### Volume per atom of YRh (CsCl type) and the strain along [001] under uniaxial stress required for a given value

The volume per atom of YRh (CsCl type) is to be brought to 19.329 Å³, within 0.002 Å³, by adjusting the strain along [001] under uniaxial stress. Each run is a PBEsol calculation in VASP 6.6.1. Results can be obtained at -2.25, -1.5, -0.75 and 0 % and at no other setting.

The search begins at 0 %, which gives 19.334 Å³.

Given that stretching a crystal usually gives it more volume, a value that is too high points towards −1.5 %. The run at that setting gives 19.292 Å³.

The results at −1.5 % and 0 % lie on either side of the target. A run at the intermediate setting −0.75 % gives 19.329 Å³.

This falls within the tolerance of the target, so the search ends.

The following table gives every run, in the sequence in which it was performed.

| strain (%) | volume per atom (Å³) |
|---|---|
| 0 | 19.334 |
| −1.5 | 19.292 |
| −0.75 | 19.329 |